## Searching crystals that contain fluorine for a chosen band gap

Our task is to find a crystal. It should have a band gap of 9.07 eV, within 0.20 eV. The candidates are 12 crystals that contain fluorine, and we calculate them one by one with HSE06@PBE in GPAW 26.7.0. Keep in mind how the structures were prepared. They were relaxed earlier with PBE.

Each candidate has a known mean atomic mass. The following table lists them.

```
candidate,structure,mean atomic mass (u)
NaBiF4,R-3m,51
Cs2NaInF6,Fm-3m,52
KAuF4,I4/mcm,52
LaLuY2N3F3,Pm,59
Ba2Zr2N3F3,P-4m2,56
CsAgF2,R-3m,70
PIF4,P4/nmm,39
MgF2,rutile,21
Mg3CdF8,Pm-3m,28
TlF,rock salt,112
Cs2HgPbF6,P4/mmm,79
TlAuSnF6,P3m1,70
```

For crystals that contain fluorine, a higher mean atomic mass mostly goes with a smaller band gap. Earlier results show this. It helps us pick the next candidate.

1. Our first choice is LaLuY2N3F3. For it we obtain 2.69 eV.
2. The value lies below the target. The next candidate should have a lower mean atomic mass. Mg3CdF8 has 28 u, and it gives 6.66 eV.
3. The result is below what we want. We turn to MgF2, which has a lower mean atomic mass of 21 u. Its calculation gives 9.11 eV.

Here we have found the crystal we were looking for. No more candidates need checking.